This section follows a search among 10 crystals that contain tin for a Debye temperature of 340.9 K, within 10.0 K, in which the candidates are calculated one at a time with MACE-MPA-0 in MACE. For guidance we have the mean atomic mass of each candidate, which is known in advance and given in the following table.

```
candidate           mean atomic mass (u)
MgSnSeC (R3m)                       58.5
TlSn2SbO6 (Amm2)                    66.0
CaMgSn2O6 (R3)                      39.8
Hf4SnO10 (C2/m)                     66.2
Cd2GeSn2O8 (C2/m)                   51.0
CaSn3 (Cu3Au type)                  99.1
Al2GeSnO6 (R3)                      34.1
Ge2Sn2Pb3C3 (P3m1)                 104.0
Cs2SnCl6 (Fm-3m)                    66.4
MgCdSn2O4 (Pm)                      54.8
```

Earlier results for crystals that contain tin show that those with a higher mean atomic mass mostly have a lower Debye temperature. This guides the choice among the candidates.

The search starts with MgSnSeC, and the result is 232.4 K. This is too low, so a crystal with a lower mean atomic mass comes next: CaMgSn2O6, whose mean atomic mass is 39.8 u. It gives 495.3 K. Taking the last two results as lying on a straight line, one expects the target near a mean atomic mass of 50.8 u. We therefore calculate Cd2GeSn2O8, whose mean atomic mass of 51.0 u is the closest left, and obtain 340.1 K. That agrees with 340.9 K within the tolerance, so this crystal is the one we were looking for.